Calculations with PBE, performed in VASP 6.6.1, are used to locate the biaxial strain in the (001) plane at which VGaO4 (Pmc2_1) has a volume per atom of 11.24 Å³, within 0.02 Å³. Within this study, a crystal can be computed at -3, -2, -1 and 0 % only.

The search begins at 0 %, where the result is 11.47 Å³. It is well established that stretching a crystal usually gives it more volume. As the current result was too high, the setting -2 % was the sensible next choice, and it returned 11.24 Å³. That is close enough to the target of 11.24 Å³, so the search stops after two runs.